**Finding the share of Sr replaced by Ba at which SrClF (P4/nmm) reaches a given lattice parameter a**

Using SevenNet and SevenNet-l3i5, we sought the share of Sr replaced by Ba at which the lattice parameter a of SrClF (P4/nmm) comes to 4.280 Å, with a tolerance of 0.020 Å. No setting other than 0, 25, 50, 75 and 100 % can be run.

A first calculation at 25 % yields 4.247 Å.

Since the value is too low and one run leaves the direction open, we test 50 % and get 4.328 Å.

Neither 25 % nor 50 %, which are neighbours among the available settings, gives a result within tolerance, although 4.280 Å lies between the two. The nearest result is 4.247 Å, from 25 %. Interpolating linearly gives about 35 %.